The aim is to find the biaxial strain in the (001) plane at which the density of C (diamond) reaches 3.630 g/cm³, to within 0.010 g/cm³. This is answered with PBE calculations in Quantum ESPRESSO 7.5. Only the settings -3, -2, -1 and 0 % are available for these runs.

The first run, at 0 %, gives 3.505 g/cm³. The value so far is too low. Since stretching a crystal usually lowers its density, the next setting lies on the side this indicates, and −2 % gives 3.632 g/cm³. This falls within tolerance, so the search is complete after two runs.